# Which of the crystals that contain sodium has the required effective hole mass

In this exercise, the effective hole mass of 14 crystals that contain sodium is calculated candidate by candidate with PBE in VASP, until one is found at 0.42 mₑ within 0.07 mₑ. The band gap of each candidate is known from earlier calculations and is listed in the following table.

<table>
<tr><th>candidate</th><th>structure</th><th>band gap (eV)</th></tr>
<tr><td>Na2S</td><td>P6_3/mmc</td><td>1.70</td></tr>
<tr><td>NaBiP2Se6</td><td>P2_1</td><td>1.69</td></tr>
<tr><td>NaLi4Ag3Se4</td><td>P-43m</td><td>0.74</td></tr>
<tr><td>Na2ZnTe2</td><td>P2_1/c</td><td>1.69</td></tr>
<tr><td>Na2MnZnSb2</td><td>P-4m2</td><td>0.37</td></tr>
<tr><td>Na4SiGeS5O</td><td>Cm</td><td>2.20</td></tr>
<tr><td>NaSiGeN3</td><td>Cm</td><td>2.89</td></tr>
<tr><td>KNaCl2</td><td>P-3m1</td><td>4.91</td></tr>
<tr><td>NaScZr2O6</td><td>I-42m</td><td>3.04</td></tr>
<tr><td>Ba2NaTa3O10</td><td>P4/mmm</td><td>2.13</td></tr>
<tr><td>Na2Bi2SeS3</td><td>Imm2</td><td>0.80</td></tr>
<tr><td>Na4Ag2SbAs</td><td>Amm2</td><td>0.65</td></tr>
<tr><td>NaLiSi4N6</td><td>Cm</td><td>4.46</td></tr>
<tr><td>Na4SiGeS4O2</td><td>Cm</td><td>2.56</td></tr>
</table>

Since earlier results for crystals that contain sodium show that a larger band gap mostly accompanies a larger effective hole mass, we let the band gap guide the choice.

The first calculation, for NaScZr2O6, yields an effective hole mass of 1.30 mₑ.

This is too high, so a crystal with a smaller band gap is taken next: NaBiP2Se6, with a band gap of 1.69 eV. It gives 1.29 mₑ.

As the result is too high, we proceed to Na2MnZnSb2, whose band gap of 0.37 eV is smaller. The calculation gives 0.21 mₑ.

A linear estimate from the last two results places the target near a band gap of 0.63 eV. The closest remaining candidate is Na4Ag2SbAs, with 0.65 eV. It yields 0.41 mₑ.

This crystal is therefore the one sought, and the search ends here.